Runs with PBE in VASP are used to find the thickness of a film with (11-20) faces at which Zn2CdO3 (P3m1) reaches a band gap of 0.891 eV. A deviation of up to 0.020 eV is accepted. The runs are limited to 5.1, 6.7, 8.4 and 10.1 Å.

At 10.1 Å, the first run yields 0.785 eV. The first run at an extreme setting gave a value that was too low. This leaves settings on one side only. We therefore try 6.7 Å. The result is 0.998 eV.

Since the target falls between the results at 6.7 Å and 10.1 Å, 8.4 Å comes next. There the value is 0.881 eV. The result lies within the tolerance. No further runs are needed.